**Tuning the volume per atom of Ta4VC5 (I4/mmm) by strain along [100] under uniaxial stress**

Target: a volume per atom of 10.726 Å³ for Ta4VC5 (I4/mmm), within 0.006 Å³. Variable: strain along [100] under uniaxial stress. Method: PET-OMAD-S in UPET. Runs can be made only at 0, +1, +2 and +3 %. Settings in between cannot be run.

Start at 0 %. Result: 10.596 Å³.

Because stretching a crystal usually gives it more volume and the current value is too low, the next setting to try is +2 %. This yields 10.680 Å³.

By a linear estimate the target lies near +3.1 %. The nearest setting available is +3 %. Result: 10.722 Å³.

The tolerance is met. The search stops here.